The target is a mean nearest-neighbour distance of 2.476 Å (within 0.002 Å) for ZrWS4 (P-6m2). Calculations with PBE+D3(BJ) in GPAW locate the required biaxial strain in the (0001) plane. Within this study, simulations are restricted to -2, -1, 0, +1 and +2 %.

At 0 %, the initial calculation yields 2.484 Å. Because stretching a crystal usually moves its atoms apart, a result that is too high points to -1 % as the next setting. This run gives 2.475 Å. This lies within the tolerance of the target, so the search ends after two runs. An interpolation between the runs places the exact value of 2.476 Å near -0.89 %.